This search covers 14 crystals that contain silicon. The target is a mean nearest-neighbour distance of 1.823 Å, within 0.030 Å. We run PBEsol in Quantum ESPRESSO for one candidate at a time.

The table below lists the known mean atomic mass of each candidate.

| candidate | mean atomic mass (u) |
|---|---|
| Mg4SiGeO8 (F-43m) | 23.28 |
| Si3N2O3 (Cmc2_1) | 20.03 |
| Si3GeO8 (Pmm2) | 23.74 |
| TiVMo2Si4 (Pmm2) | 50.38 |
| YAg3Si2 (P6/mmm) | 78.11 |
| IrSi (P2_13) | 110.15 |
| Si3Ge3P8 (P-6) | 39.28 |
| CoNiPtSi6 (Imm2) | 53.47 |
| TiV2Si6 (C222) | 35.36 |
| TiTaSiC (R3m) | 67.23 |
| ZrTaSi2Ge2 (C2) | 78.93 |
| Si3Pb (Fmm2) | 72.86 |
| Si5Ge3PbC3 (P3m1) | 50.13 |
| TiCoNiSi2 (I-4m2) | 44.33 |

Among crystals that contain silicon, the mean nearest-neighbour distance is mostly larger where the mean atomic mass is higher. This is known from earlier results. We choose candidates with it in mind.

We start with TiTaSiC. Its mean nearest-neighbour distance comes out as 2.269 Å. The result is too high. Next comes a crystal with a lower mean atomic mass. We take TiV2Si6 (35.36 u) and get 2.487 Å. With TiV2Si6, we are further from the target than before. The rule of thumb is not exact, and the mean atomic mass is not the whole story. We continue. With the value above the target, Si3N2O3 is tried next for its lower mean atomic mass of 20.03 u. The result is 1.744 Å. A straight line through the last two results puts the target at a mean atomic mass of about 21.66 u. Of the crystals left, Mg4SiGeO8 comes nearest, with 23.28 u. It gives 1.819 Å. This is the crystal we were looking for.